Here we have 14 crystals of space group Cm, and we want the one whose minimum optical phonon frequency is 22 cm⁻¹, within 4 cm⁻¹. We'll compute minimum optical phonon frequency candidate by candidate with PBEsol in the unnamed code.

The table below collects the volume per atom of the candidates, as found in earlier calculations.

| candidate | volume per atom (Å³) |
|---|---|
| AlGa3Sb3As | 27.16 |
| Al7AsP6 | 20.78 |
| CaMg2ZnCd2Se6 | 27.39 |
| YSc2AlN4 | 11.37 |
| Sc2AlIn2N5 | 11.18 |
| Ga7AsP6 | 20.45 |
| Si7Ge | 20.34 |
| ZnSnTe2 | 27.47 |
| ZnCd3HgTe5 | 32.86 |
| AlIn2BiAs2 | 29.04 |
| Al6SbAsP4 | 22.09 |
| Sc2TiSnO7 | 13.66 |
| ScGa2B3N6 | 8.87 |
| In7AsP6 | 25.77 |

Here's a helpful pattern: among crystals of space group Cm, the volume per atom and the minimum optical phonon frequency tend to move in opposite directions. A larger volume per atom mostly means a lower minimum optical phonon frequency.

Our first calculation is for In7AsP6, and it gives 48 cm⁻¹. The value being too high, the search turns to AlIn2BiAs2, which has a larger volume per atom (29.04 Å³). Its calculated value is 31 cm⁻¹. Fitting a straight line through the last two results, we'd want a volume per atom of roughly 30.77 Å³. ZnCd3HgTe5 comes closest among the rest at 32.86 Å³. It gives 23 cm⁻¹. That's within the tolerance of the target, so we have found our crystal.